## The biaxial strain in the (001) plane at which AlGaIn2N4 (Cm) attains a given minimum direct gap

For AlGaIn2N4 (Cm), the aim is a minimum direct gap of 0.802 eV, within 0.010 eV, by adjusting the biaxial strain in the (001) plane. Each run is calculated with PBEsol in VASP. No settings other than 0, +0.8, +1.6 and +2.4 % were accessible to the calculations.

A first calculation at 0 % gives 0.839 eV. The value from the first run, made at an extreme setting, exceeds the target. With the search thus confined to one side, +1.6 % follows and gives 0.704 eV. A straight line through the last two runs reaches the target at about +0.44 %. The nearest available setting, +0.8 %, gives 0.781 eV. The target of 0.802 eV lies between the results for the neighbouring settings 0 % and +0.8 %, yet neither comes within the tolerance. The closer is +0.8 %, with 0.781 eV, and a straight line between the two results reaches the target at about +0.51 %.

The following table gives all runs in the order of their execution.

\begin{tabular}{lr}
\hline
strain (\%) & minimum direct gap (eV) \\
\hline
0 & 0.839 \\
1.6 & 0.704 \\
0.8 & 0.781 \\
\hline
\end{tabular}